Looking through crystals of space group I4/mmm for the right formation energy

The aim here is to find, among 16 crystals of space group I4/mmm, one with a formation energy of -1.77 eV/atom to within 0.06 eV/atom. Each candidate gets its own PW91 calculation in VASP 6.6.1, one after the other. From previous calculations we know the mean nearest-neighbour distance for every candidate. Here they are:

```
candidate  mean nearest-neighbour distance (Å)
TiAl8Co4                                 2.501
CoNi2Ge6                                 2.473
Hf3Ti2N5                                 2.194
Si2Sn                                    2.669
NbSi2                                    2.703
Ta2W                                     2.802
Ga3W                                     2.717
WSi2                                     2.614
NbGa3                                    2.705
Al6CoNi2                                 2.448
SiGe2                                    2.734
CoNi2Sn6                                 2.706
LaRu2P2                                  2.523
WMo2                                     2.749
TiTaMo10                                 2.737
HfAl8Co4                                 2.523
```

For crystals of space group I4/mmm, past results suggest that a higher formation energy usually comes with a larger mean nearest-neighbour distance. We pick candidates with that in mind. First up is SiGe2, with a formation energy of 0.44 eV/atom. That is too high, so we moved to a crystal with a smaller mean nearest-neighbour distance: Hf3Ti2N5, at 2.194 Å. It gives -1.77 eV/atom. With -1.77 eV/atom, Hf3Ti2N5 meets the target, and the search ends after two runs.